Among 9 films with (11-20) faces, which one has an ionisation energy of 5.9 eV to within 0.1 eV? We calculate the ionisation energy with r2SCAN+D4 in VASP, taking one candidate at a time. Before these calculations, the structures were relaxed with a different method, PBE.

As a starting point, earlier calculations supply the band gap of each candidate, summarised below.

```
candidate            crystal structure                    film  band gap (eV)
Mg3ZnO4(11-20)                    P3m1                   6.6 Å           2.84
LiCl(11-20)                   wurtzite                   5.9 Å           6.60
Cd2SeS(11-20)                     P3m1                   8.6 Å           2.08
MgCd2Te3(11-20)                   P3m1                   7.0 Å           2.15
Ga2InSb2As(11-20)                 P3m1                   8.8 Å           0.99
GaInSb2(11-20)                    P3m1                   4.5 Å           1.55
Si3C(11-20)                       P3m1                   3.4 Å           0.27
GaInAsP(11-20)                    P3m1                   6.2 Å           1.31
Al8BiSbAs4P2(11-20)                  –  8 Å, Bi at the surface           1.17
```

We know from earlier results that, within films with (11-20) faces, a larger band gap usually comes with a higher ionisation energy, and we let this guide the choice.

We begin with Al8BiSbAs4P2(11-20), whose ionisation energy comes out at 5.2 eV. Since the value is too low, we choose Mg3ZnO4(11-20), which has a larger band gap of 2.84 eV. The calculation yields 5.7 eV. We are below the target, so a crystal with a larger band gap comes next. For LiCl(11-20), with 6.60 eV, the value is 7.8 eV. The outcome of this search is negative. Judging from the values already obtained and from the rule that guided the choice of candidates, the crystal sought would have a band gap somewhere between 2.84 eV and 6.60 eV. Among the candidates not yet tried, there is none in this range. The closest value we obtained was 5.7 eV, for Mg3ZnO4(11-20).